Which of 13 crystals of four elements has a band gap of 1.38 eV, within 0.20 eV? The band gap is calculated with HSE06@PBE in GPAW, one candidate at a time. The geometries used here were relaxed with PBE in an earlier step. The candidates and their known mean atomic masses:

```
candidate    structure  mean atomic mass (u)
K2MgGeO4         F-43m                 29.89
Cd3PbTe2Se2         Pm                119.70
K2CaC2O6          R-3m                 21.66
CaZrAl2O6       P4/mmm                 28.13
HfSi2GeO8         Pmmm                 36.27
SrAl4PbTe8        P422                101.68
Cs2CdHgCl6       Fm-3m                 79.15
AlGaBSb3        C222_1                 78.80
Sr2YRuO6           R-3                 46.12
MgHfAl2O6          R32                 35.28
Ca4SbPI2          C2/m                 70.86
Al3AsP2O12          C2                 22.77
LaLuAl2O6       P4/mmm                 46.38
```

Earlier results for crystals of four elements show that a higher mean atomic mass mostly goes with a smaller band gap. This guides the choice. The first candidate is MgHfAl2O6, with a band gap of 5.55 eV. The value exceeds the target, which points to a higher mean atomic mass. SrAl4PbTe8, with 101.68 u, gives 2.06 eV. Drawing a straight line through the two latest points gives a mean atomic mass near 114.62 u, so Cd3PbTe2Se2 (119.70 u) is next. It gives 1.50 eV. This crystal fits the target, and no further candidates are needed.